### Setting share of Se replaced by S to reach a chosen lattice parameter c in MgCd4HgSe6 (Cm)

The lattice parameter c of MgCd4HgSe6 (Cm) is to be brought to 9.8374 Å, within 0.0200 Å, by adjusting the share of Se replaced by S. All runs use r2SCAN in VASP 6.6.1. The runs were restricted to 0, 33.3, 50, 83.3 and 100 %, and no other settings can be evaluated.

The run at 83.3 % returns 9.9141 Å.

The value exceeds the target, and one run alone does not indicate the direction of change. A second run at 100 % yields 9.8472 Å. This lies within the tolerance, and the search ends here.